# Finding the thickness of a film with (10-11) faces that gives Cu (hcp) a chosen work function

Here the thickness of a film with (10-11) faces serves as the setting to be tuned. The goal is a work function of 4.82 eV for Cu (hcp), within 0.01 eV, as calculated with PBEsol+D3(BJ) in VASP. The geometries used here come from an earlier relaxation with PBE. The calculations are available only at the following settings: 3.9, 5.9, 7.9 and 9.8 Å.

The search begins at 5.9 Å, which gives 4.76 eV.
The first value falls below the target. A second run at 3.9 Å is needed to find the direction, and it gives 4.82 eV.
This result lies within the tolerance, so the search ends here.